## Finding a given effective hole mass among single layers that contain sulfur

Which of 12 single layers that contain sulfur has an effective hole mass of 3.438 mₑ, within 0.100 mₑ? The effective hole mass is calculated with LDA in SIESTA, one candidate at a time. Structure relaxation was done separately, with PBE+D3(BJ). The table lists the band gap of each candidate from earlier calculations.

| candidate | band gap (eV) |
|---|---|
| Hf4TiS10 | 0.54 |
| GeSn3Se7S | 0.44 |
| WMo2Se3S3 | 1.69 |
| Hf2SeS3 | 0.72 |
| Hf2TiSnS8 | 0.49 |
| PtSnSe2S2 | 0.70 |
| In4Se3S | 1.65 |
| WMoSeS3 | 1.70 |
| In4TeSeS2 | 1.33 |
| W2SeS3 | 1.84 |
| HfS2 | 1.05 |
| GaInS2 | 1.95 |

Earlier results for single layers that contain sulfur show that a larger band gap mostly goes with a larger effective hole mass. This guides the choice among these candidates.

For the first candidate, PtSnSe2S2, the effective hole mass is 0.390 mₑ. The value falls short. A larger band gap should help, so GaInS2 (1.95 eV) is next. It gives 3.489 mₑ. Its result lies within the tolerance of the target value, 3.438 mₑ. This crystal is the one sought.